Searching among films that contain zinc for a target band gap

The question here is which of 10 films that contain zinc has a band gap of 2.31 eV, within 0.10 eV. The band gap is calculated for one candidate at a time with LDA in GPAW. Earlier calculations give the mean nearest-neighbour distance of each candidate, as listed below.

```
candidate       crystal structure                     film  mean nearest-neighbour distance (Å)
ZnTe(110)             zinc blende                   10.6 Å                                 2.55
MgZnSe2(11-20)                R3m                    4.0 Å                                 2.37
MnZnTe2(001)                 Pnnm                    6.3 Å                                 2.57
ZnCu(11-20)                  R-3m                    7.8 Å                                 2.45
ZnGeAs2(110)                    –   8 Å, As at the surface                                 2.38
ZnHg4Te5(100)                Imm2                    6.7 Å                                 2.67
Zn2Pb3S5(001)                   –  15 Å, Zn at the surface                                 2.58
Zn3SeS2(100)                 Imm2                    7.6 Å                                 2.26
Zn2SeS(11-20)                P3m1                    3.8 Å                                 2.26
BaZn2As2(010)                Pnma                    6.3 Å                                 2.57
```

The choice of the next candidate draws on earlier results for films that contain zinc: there, a larger mean nearest-neighbour distance mostly accompanies a smaller band gap. A first calculation for ZnHg4Te5(100) yields 0.91 eV. Too low a result points to a smaller mean nearest-neighbour distance, and ZnCu(11-20), at 2.45 Å, is calculated next, yielding 0.00 eV. The result for ZnCu(11-20) moved away from the target, against the rule of thumb, so mean nearest-neighbour distance is not all that counts. The search continues. Next comes Zn3SeS2(100), chosen for its smaller mean nearest-neighbour distance of 2.26 Å because the last result was too low, and it yields 2.26 eV. Here the tolerance is met, and this crystal is the one that was looked for.